To identify which of 12 crystals that contain cadmium has a formation energy of -0.6377 eV/atom within 0.0600 eV/atom, we calculate the candidates one at a time with PBE in GPAW. The table below lists the mean atomic mass of each candidate, which is known beforehand.

```json
[
  {"candidate": "CdSnBiAs (R3m)", "mean atomic mass (u)": 129},
  {"candidate": "ZnCdSi2O6 (R3)", "mean atomic mass (u)": 33},
  {"candidate": "GaInCdSe4 (I-4)", "mean atomic mass (u)": 88},
  {"candidate": "CdSn3O4 (P4/mmm)", "mean atomic mass (u)": 67},
  {"candidate": "CdHgTeSe (I-4m2)", "mean atomic mass (u)": 130},
  {"candidate": "MgCd7O8 (P3m1)", "mean atomic mass (u)": 59},
  {"candidate": "Cd5HgTe3S3 (P3m1)", "mean atomic mass (u)": 103},
  {"candidate": "Mg2ZnCdO4 (P4mm)", "mean atomic mass (u)": 36},
  {"candidate": "Cd2Sn2TeS3 (Pmmm)", "mean atomic mass (u)": 86},
  {"candidate": "CdPb2Se3 (P-3m1)", "mean atomic mass (u)": 127},
  {"candidate": "MnCd2NiS4 (P3m1)", "mean atomic mass (u)": 58},
  {"candidate": "Cd2TeSe (P3m1)", "mean atomic mass (u)": 108}
]
```

We rely on earlier results for crystals that contain cadmium, in which a higher mean atomic mass mostly accompanies a higher formation energy, to select among the candidates.

The search begins with MgCd7O8, which yields -1.1823 eV/atom.

This is too low, so we turn to a crystal with a higher mean atomic mass: GaInCdSe4, with 88 u, gives -0.6096 eV/atom.

With this result, the search finds the crystal that matches the target of -0.6377 eV/atom.